Which of 9 crystals of space group I4/mmm that contain selenium has a band gap of 0.617 eV, to within 0.020 eV? I answer it with PBE in VASP 6.6.1, one candidate after another. From earlier calculations, the candidates have the following values of formation energy.

```
candidate    formation energy (eV/atom)
BaAg2Se2                         -0.876
BaCu2Se2                         -0.873
BaAu2Se2                         -0.672
ZnHg3Se2S2                       -0.094
SnPb3Te2Se2                      -0.417
BaLi2Se2                         -1.563
Mg3ZnSe2S2                       -1.090
Pb3SeS2                          -0.545
CsNi2Se2                         -0.522
```

Earlier results for crystals of space group I4/mmm that contain selenium show that those with a higher formation energy mostly have a smaller band gap, and I use that to guide the choice.

I start with BaCu2Se2, which gives 0.476 eV. The result falls short, so a crystal with a lower formation energy comes next. For BaAg2Se2 (-0.876 eV/atom) I get 0.624 eV. This lies within the tolerance, so the search ends with this crystal after two runs.